Which of 12 crystals that contain phosphorus had a transverse speed of sound of 2.7 km/s, within 0.1 km/s? We calculated one candidate after another with MACE-MPA-0 in MACE 0.3.16.

The mean atomic mass was already known for each candidate and is listed below.

| candidate | structure | mean atomic mass (u) |
|---|---|---|
| Al3GaIn4P8 | P3m1 | 54 |
| Al3P2N | P3m1 | 26 |
| GaIn3P4 | Pmm2 | 67 |
| TaNb2P3 | P-3m1 | 77 |
| Ta2NbP3 | Pmc2_1 | 91 |
| In5P4N | R3m | 71 |
| Li2AuP | P6_3/mmc | 60 |
| LaYRu4P4 | C2/m | 76 |
| AlGa3PN3 | P3m1 | 39 |
| Al4As3P | Pc | 45 |
| Y2PTe2Se | P-3m1 | 90 |
| TaMnP2 | P-3m1 | 74 |

Among crystals that contain phosphorus, earlier results had shown that the transverse speed of sound was mostly lower where the mean atomic mass was higher. We used this to pick candidates.

1. For the first candidate, Al3P2N, the transverse speed of sound came out as 3.9 km/s.
2. The result was above the target, so GaIn3P4 came next, at a higher mean atomic mass of 67 u. It gave 2.7 km/s.

That matched the target of 2.7 km/s, so the search stopped after two runs.